The question here is at which biaxial strain in the (0001) plane the density of ZrHf2Nb3N6 (P3m1) reaches 10.29 g/cm³, within 0.02 g/cm³. We answer it with LDA calculations in VASP 6.6.1. Runs can only be done at the following settings: -1, 0, +1 and +2 %.

The first result, at 0 %, is 10.39 g/cm³. Running +2 % next gives 10.17 g/cm³. The choice of side comes from the fact that stretching a crystal usually lowers its density, and the value before it was too high. The last two runs, joined by a straight line, point to about +0.9 %. So we take +1 %, the closest available setting, which gives 10.28 g/cm³. This falls inside the tolerance, so the search is finished.